Controlling the film height of Nb2PdSe3S3 (single layer) with the biaxial strain in its plane: a worked exercise

The task is to find the biaxial strain in its plane that brings the film height of Nb2PdSe3S3 (single layer) to 3.485 Å, within 0.009 Å. Each run is a calculation with PET-OMat-S in UPET. Runs are possible only at the settings 0, +1.2, +2.4 and +4.8 %.

The first run is at +1.2 %. It gives 3.531 Å. The value exceeds the target. We do not yet know the direction of change, so a second run is made at 0 %. The result is 3.577 Å.

From the last two points, a straight line predicts the target at roughly +2.4 %. We choose +2.4 %, which is closest. The result is 3.485 Å. This is within the tolerance. The search ends here.